# The shortest interatomic distance of BaTiO3 (cubic perovskite) as a function of pressure

Goal: a shortest interatomic distance of 1.948 Å for BaTiO3 (cubic perovskite), within 0.009 Å, by choice of pressure. The runs are done with r2SCAN in the unnamed code. The choice of settings is limited to -2, -1, 0, 3, 7, 15, 30, 50, 75 and 100 GPa.

A first run at 0 GPa returns 1.997 Å. It is known that pressure usually brings the atoms closer together. The value so far is too high, so the next run uses 15 GPa, with a result of 1.950 Å. This falls within the tolerance. The search is complete after two runs.